Locating a target ionisation energy among films that contain nitrogen

Which of 11 films that contain nitrogen has an ionisation energy of 2.673 eV, within 0.100 eV, is determined with PBEsol in VASP, the ionisation energy being calculated for one candidate at a time.

Values of the mean nearest-neighbour distance, obtained in earlier calculations, are given for each candidate in the following table.

```
candidate         crystal structure    film  mean nearest-neighbour distance (Å)
ZnSiN2(11-20)                  P3m1   6.1 Å                                 1.75
Sr2ZrHfN4(010)                 C2/m   6.7 Å                                 2.17
Al3SbPN(010)                     Cm   7.3 Å                                 2.07
Sc3AlIn2N6(100)                C2/m  14.3 Å                                 2.15
P3N5(100)                      Imm2   5.2 Å                                 1.57
YSc2AlInN5(010)                Imm2   4.6 Å                                 2.16
TaNO(110)                      C2/m   7.4 Å                                 1.90
Sc2AlN3(100)                 Cmc2_1  16.0 Å                                 1.97
NaLiAsPN4(100)                  I-4  12.4 Å                                 1.79
Sc2AlGaN4(11-20)               P3m1   5.0 Å                                 1.92
GaAl3N4(11-20)                 P3m1   6.3 Å                                 1.83
```

It is known from earlier results for films that contain nitrogen that the ionisation energy is mostly lower when the mean nearest-neighbour distance is larger. The search is directed accordingly. The first candidate is GaAl3N4(11-20), for which an ionisation energy of 5.875 eV is obtained. Too high a value is obtained, so the search moves to a larger mean nearest-neighbour distance. For YSc2AlInN5(010), with 2.16 Å, the result is 3.822 eV. This is too high, so a crystal with a larger mean nearest-neighbour distance is taken next: Sr2ZrHfN4(010), with 2.17 Å. It gives 2.734 eV. The target value of 2.673 eV is reached with this crystal, after three runs in total.